## Which of the crystals that contain magnesium has the desired density?

Calculations with SevenNet-l3i5 in SevenNet are used to identify which of 16 crystals that contain magnesium reaches a density of 6.196 g/cm³, within 0.100 g/cm³. The candidates are treated one at a time. Each candidate's mean atomic mass is known from the outset and appears in the table below.

| candidate | mean atomic mass (u) |
|---|---|
| Mg5Zn2S7 (Immm) | 34.1 |
| Mg3ZnO4 (Cm) | 25.3 |
| MgZn3O4 (Cm) | 35.6 |
| MgZn3Te4 (P-43m) | 91.4 |
| MgSiN2 (Pna2_1) | 20.1 |
| MgZn3Se4 (Pm-3m) | 67.0 |
| MgGaHC (P4/mmm) | 26.8 |
| MgCdGeSnO6 (R3) | 42.4 |
| Mg5Te4S (R3m) | 66.4 |
| MgSn2TeO6 (Fm-3m) | 48.5 |
| LiMg2In2Ni3 (P-4m2) | 57.7 |
| MgZn2O3 (P6_3mc) | 33.8 |
| Sr2MgN2 (I4/mmm) | 45.5 |
| MgZnF4 (P-42_1m) | 27.6 |
| Mg3FeO4 (Pm-3m) | 24.1 |
| Mg4Hg3O7 (R-3m) | 57.9 |

For crystals that contain magnesium, earlier work suggests a general tendency: where the mean atomic mass is higher, the density is mostly higher as well. The search makes use of this.

The first calculation, for MgGaHC, yields 4.176 g/cm³.

The result falls short of the target, and the search turns to a higher mean atomic mass. The choice is LiMg2In2Ni3, at 57.7 u, which yields 6.253 g/cm³.

This is the crystal the search was meant to find, and it took two runs to reach it.